## Finding the right thickness of a film with (10-10) faces for the minimum direct gap of CdSe (wurtzite)

In this part we want to find the thickness of a film with (10-10) faces at which the minimum direct gap of CdSe (wurtzite) reaches 1.002 eV, within 0.030 eV. To answer this we ran calculations with PBE in GPAW 26.7.0. Our choice was restricted to the settings we could actually run, which were 3.8, 7.6, 11.4 and 15.2 Å.

The run at 3.8 Å comes out at 1.696 eV. The value from the first run, at the extreme setting, was too high. With only one direction left to go, we moved on to 7.6 Å. This run gave 1.326 eV.

We moved in the right direction, just not far enough. Going on to 15.2 Å gives 1.008 eV. We stopped here, since this result is within the tolerance. In total the search took three runs.